Determination of the pressure at which Hf3NbO8 (Pm-3m) attains a given volume per atom

Calculations with PBEsol in GPAW are used to determine the pressure at which the volume per atom of Hf3NbO8 (Pm-3m) equals 10.503 Å³, within 0.008 Å³. It is assumed that runs are possible at 0, 1.5, 3 and 4.5 GPa and at no other settings.

A first run is made at 0 GPa, and a value of 10.556 Å³ is obtained. The next setting is fixed by the observation that pressure lowers the volume per atom. As the present value is too high, the run is made at 1.5 GPa. It gives 10.499 Å³. The result agrees with the target within the tolerance, so the search is stopped after two runs.